We seek the biaxial strain in its plane at which the mean nearest-neighbour distance of PtO2 (single layer) reaches 2.0481 Å within 0.0010 Å, using calculations with PW91 in SIESTA. Calculations are available only at -1.6, -0.8, 0, +0.8 and +1.6 %.

Starting at 0 %, the result is 2.0543 Å. The result is too high. It is known that stretching a crystal usually moves its atoms apart, which points to −1.6 %. The run at −1.6 % gives 2.0433 Å. A straight line through the last two runs reaches the target at about −0.90 %. The nearest available setting, −0.8 %, gives 2.0485 Å. The result matches the target of 2.0481 Å within tolerance, and no further runs are needed.

The runs described above are summarized in the following table, in order of execution.

```
strain (%)  mean nearest-neighbour distance (Å)
0                                        2.0543
−1.6                                     2.0433
−0.8                                     2.0485
```